**Which pressure brings PbTiO3 (cubic perovskite) to the target mean nearest-neighbour distance?**

The aim is to find the pressure at which PbTiO3 (cubic perovskite) reaches a mean nearest-neighbour distance of 2.1218 Å, to within 0.0020 Å. We use PET-MAD-S 1.6+D3(BJ) calculations, run in UPET. Calculations are only available at the following settings: 0, 4, 8 and 12 GPa.

The starting point is 4 GPa, with a result of 2.1079 Å. So far the result is too low. We know that pressure usually brings the atoms closer together, and that points the search toward 0 GPa. The run with 0 GPa gave 2.1228 Å. This is close enough to the target of 2.1218 Å, and the search ends after two runs.